## Thickness of a film with (110) faces required for a given minimum direct gap in Sc2AlN3 (I4/mmm)

Calculations (PBE, Quantum ESPRESSO 7.5) are used to find at which thickness of a film with (110) faces the minimum direct gap of Sc2AlN3 (I4/mmm) equals 0.889 eV, to within 0.020 eV. No settings other than 4.4, 6.6, 8.8 and 11 Å can be run.

Starting at 11 Å, a value of 0.736 eV is found.

Since the first run, at the outermost setting, came out too low, the search is confined to the settings on one side of it. The next run, at 6.6 Å, gave 0.877 eV. The result lies within the tolerance of the target, so the search was ended after two runs.